We want to find the pressure at which Sn3As2 (Pn-3m) has a density of 5.711 g/cm³, with a tolerance of 0.010 g/cm³. To do this, we run PBEsol calculations in GPAW 26.7.0 at several settings. Only a fixed set of settings is available for the runs, namely 0, 0.5, 1 and 1.5 GPa.

At 0 GPa, the starting point, the calculation yields 5.619 g/cm³. The result so far is too low. Since pressure raises the density, the next setting should lie on the side that corrects this, so we ran 0.5 GPa, which gave 5.677 g/cm³. The last two runs define a straight line, and it meets the target at about 0.79 GPa. Since 1 GPa is the nearest setting we can use, we run there and find 5.734 g/cm³. The search ends without a setting that meets the target. The target of 5.711 g/cm³ lies between the results for 0.5 GPa and 1 GPa, which are neighbouring settings, but neither result is within the tolerance. The closer of the two is 1 GPa, with 5.734 g/cm³. A straight line between the two results reaches the target at about 0.80 GPa.